Goal: a mean nearest-neighbour distance of 2.6748 Å for Pt (fcc), within 0.0050 Å, by adjusting the share of Pt replaced by Rh. All runs use PBEsol in VASP 6.6.1. Calculations can be run at 0, 25, 50, 75 and 100 %, but not at values in between or beyond these.

The first run, at 0 %, gives 2.7692 Å.

Because the first run, at the end of the range, gave a value that was too high, I could only move in one direction. I chose 25 % and obtained 2.7453 Å.

From the last two runs, a linear estimate gives roughly 99 %. I use 100 %, as close as the settings allow, and get 2.6722 Å.

The value is within the tolerance, which completes the search in three runs.